Calculations with PBEsol in GPAW 26.7.0 were run to find the biaxial strain in the (001) plane that brings the strain normal to the plane of AlAs (rock salt) to 1.560 %, within 0.100 %. Runs are restricted to -3, -1.5, +1.5 and +3 %, and no intermediate settings can be computed.

The search begins at +3 %, which gives −1.266 %. It is known that a crystal that is stretched in a plane usually gets thinner across it. As the current value is too low, the next setting is +1.5 %, and it gives −0.611 %.

A straight line through the last two runs reaches the target at about −3.5 %. The nearest available setting is −3 %, which gives 1.625 %. With this, the search is complete after three runs.